# Finding the share of S replaced by Se that gives SiS2 (CdI2 type) a chosen lattice parameter a

Using PET-OMat-S+D3(BJ) in UPET, we vary the share of S replaced by Se for SiS2 (CdI2 type) until its lattice parameter a comes to 3.458 Å, within 0.010 Å. The set of possible settings is limited to 0, 25, 50, 87.5 and 100 %.

The search begins with a run at 25 %, which gives 3.320 Å. The result lies too low. A single run shows no direction, so we add one at 50 %, giving 3.374 Å. A straight line through the two latest results hits the target at about 89 %. The closest setting is 87.5 %, with a result of 3.455 Å. This meets the target of 3.458 Å within the tolerance, so no further runs are needed. In total the search took three runs.